# Finding the biaxial strain in the (10-10) plane that gives Nb2CN (R-3m) the wanted density

Using PET-OMat-S in UPET, I search for the biaxial strain in the (10-10) plane at which the density of Nb2CN (R-3m) equals 7.843 g/cm³, within 0.010 g/cm³. For this question, I am limited to -1.5, -0.75, 0, +0.75 and +1.5 %.

The first run, at +0.75 %, gives 7.697 g/cm³. My result is too low at this point. Since stretching a crystal usually lowers its density, the next setting should be 0 %. It gives 7.767 g/cm³.

From the last two runs, a straight line suggests about -0.81 %. I take -0.75 %, the nearest available setting, which gives 7.836 g/cm³. That is close enough to the target of 7.843 g/cm³, and I stop after three runs.